### Tuning the band gap of SnSiO4 (P2_1/c) by pressure

Which pressure gives SnSiO4 (P2_1/c) a band gap of 3.645 eV? The tolerance is 0.020 eV. Runs with mBJ in VASP 6.6.1 settle this. The crystal structures had been relaxed beforehand with PBEsol. Each run must use one of the settings 0, 2, 4 and 8 GPa.

A first calculation at 0 GPa yields 3.569 eV. The first setting tried was the outermost one available. The value it produced was too low. Only one direction is left open. The next run uses 4 GPa and returns 3.745 eV. A straight line through the last two runs reaches the target at about 1.7 GPa. The nearest available setting is 2 GPa. It gives 3.658 eV. This is close enough to the target. No further runs are needed.